Which of the 15 crystals that contain platinum has a transverse speed of sound of 1.950 km/s, give or take 0.030 km/s? I checked one candidate at a time with EAM calculations in LAMMPS 22 Jul 2025.

Below is the mean atomic mass of each candidate, which was known beforehand.

| candidate | structure | mean atomic mass (u) |
|---|---|---|
| FeNi2Pt | Pmmm | 92.08 |
| Ag3Pt | Cu3Au type | 129.67 |
| Fe2NiPt | R-3m | 91.37 |
| NiCu2Pt | I4/mmm | 95.22 |
| AlCuPt2 | P3m1 | 120.17 |
| CoNiPt | P2/m | 104.24 |
| FePt3 | Cu3Au type | 160.27 |
| Co3Ni2Pt3 | Pmm2 | 109.93 |
| Fe5Ni4Pt3 | Pm | 91.60 |
| CoNi4Pd2Pt | P4mm | 87.70 |
| AgAu2Pt | P-6m2 | 174.22 |
| Fe4Pt | I4/mmm | 83.69 |
| Cu8Pt | I4/mmm | 78.16 |
| Ag3Au2Pt | C2 | 152.10 |
| Ni2CuPt | P3m1 | 94.00 |

The guide here was a trend from earlier results for crystals that contain platinum, in which a higher mean atomic mass mostly comes with a lower transverse speed of sound.

1. The first candidate was FeNi2Pt, and its transverse speed of sound came out as 2.069 km/s.
2. That is too high, so the next candidate needed a higher mean atomic mass: CoNiPt, with 104.24 u. It gave 1.932 km/s.

Since this is within the tolerance, this crystal is the answer, found after two runs.